We want the share of S replaced by Se at which the band gap of CdS (zinc blende) comes to 1.10 eV, give or take 0.02 eV, and we are finding it with SCAN in GPAW 26.7.0. All geometries come from an earlier relaxation with PBEsol. For now, the set of settings we can run is limited to 0, 25, 50, 75 and 100 %.

We started at 100 % and got 0.96 eV. A value that is too low from the very end of the range narrows things down to one side. Our next run therefore used 50 %, and it returned 1.17 eV. From the last two points, a straight line hits the target at roughly 67 %. The closest setting on offer is 75 %, with a result of 1.06 eV. We have run out of settings to try. 50 % and 75 % sit next to each other and their results straddle 1.10 eV, but neither is close enough. The better of the two is 75 %, giving 1.06 eV. A linear estimate places the target near 66 %.

All runs from this round are collected below, oldest first.

```json
[
  {"share replaced (%)": 100, "band gap (eV)": 0.96},
  {"share replaced (%)": 50, "band gap (eV)": 1.17},
  {"share replaced (%)": 75, "band gap (eV)": 1.06}
]
```